At which biaxial strain in the (0001) plane does the in-plane stress of BaCa2F6 (P-3m1) equal 1.4 GPa, within 0.2 GPa? The question is answered by PBEsol calculations in VASP. Results may be obtained at -1.6, -0.8, +0.8 and +1.6 %, but not at intermediate or other settings.

The search begins at -1.6 %, where the result is -1.9 GPa. At this stage the result was too low. It is known that more stretching needs more tensile stress. Accordingly, the search moved to -0.8 %, where the calculated value was -0.9 GPa. A straight line through the last two runs reaches the target at about +1.04 %. The nearest available setting, +0.8 %, gives 0.9 GPa. Drawing a straight line through the two latest results gives about +1.24 % for the target. The run is made at +1.6 %, the nearest available setting, and yields 1.7 GPa. No setting was found. The results for +0.8 % and +1.6 % enclose the target of 1.4 GPa without either lying within the tolerance. A straight line between them meets the target at about +1.30 %. Of the two, +1.6 % gives the nearer value, 1.7 GPa.